Crystals of three elements screened by volume per atom

The aim was to find which of 9 crystals of three elements had a volume per atom of 10.069 Å³, within 0.500 Å³. The volume per atom was calculated for one candidate at a time with SevenNet-0 in SevenNet.

The mean atomic mass of every candidate was already known and is listed below.

```
candidate,structure,mean atomic mass (u)
Bi2SeO2,I4/mmm,105.79
Bi4N3F3,C2/m,93.49
CoNi2Ge6,P-3m1,68.01
BPO4,P3_121,17.63
Zr3HfSe8,I-42m,90.33
TiNi2Pt,Heusler,90.08
Sc2PBr,P4/mmm,50.20
KScBr4,Cmmm,67.28
Zr3HfO8,Cmmm,48.35
```

The choice of the next candidate was guided by earlier results for crystals of three elements: in these, a higher mean atomic mass was mostly found together with a larger volume per atom. The search began with KScBr4, whose volume per atom came out as 37.364 Å³. Since the value was too high, BPO4 was calculated next, as its mean atomic mass of 17.63 u was lower. The result was 9.960 Å³. This crystal satisfied the target within the tolerance, and no further candidates were checked.